# Picking a candidate from crystals that contain tantalum with a given density

Out of 11 crystals that contain tantalum, the goal is one with a density of 14.0 g/cm³, within 0.4 g/cm³. Candidates are calculated one after another with PET-OMat-S in UPET. For each candidate the mean atomic mass is already available:

| candidate | structure | mean atomic mass (u) |
|---|---|---|
| TaGe2 | P6_222 | 109 |
| TaSbS8 | P422 | 56 |
| TaCrMo2P4 | Pmm2 | 69 |
| CsLaTaFeO6 | F-43m | 60 |
| TaAl5Pt2 | I4/mmm | 88 |
| TaV2BiO10 | Pm | 47 |
| TaW2Mo | C2/c | 161 |
| TaCo5 | C2/m | 79 |
| ZrTaC2 | P4/mmm | 74 |
| Ta3Ir4MoSi4 | Pm | 127 |
| TaV2N3 | I4/mmm | 54 |

What helps in picking candidates is that, for crystals that contain tantalum, earlier results mostly pair a higher mean atomic mass with a higher density.

Starting with CsLaTaFeO6, the result is 7.4 g/cm³.

Too low. A higher mean atomic mass should help, so Ta3Ir4MoSi4 is next, with a mean atomic mass of 127 u, and it gives 14.2 g/cm³.

So this crystal is the one, found after two runs.